## Finding the biaxial strain in the (0001) plane at which Zn2SeS (P3m1) reaches a target volume per atom

At which biaxial strain in the (0001) plane does the volume per atom of Zn2SeS (P3m1) come to 21.56 Å³, within 0.04 Å³? This was determined from r2SCAN calculations in GPAW. Only the settings -1, 0, +1 and +2 % are accessible in the present set of runs.

Starting from 0 %, we obtain 20.97 Å³. At this stage the result was too low. It is known that stretching a crystal usually gives it more volume, so +1 % was chosen next, giving 21.28 Å³.

The linear estimate from the last two runs is about +1.9 %. Choosing the nearest setting, +2 %, gives 21.58 Å³. The result agrees with the target of 21.56 Å³ within the tolerance, so the search stopped here.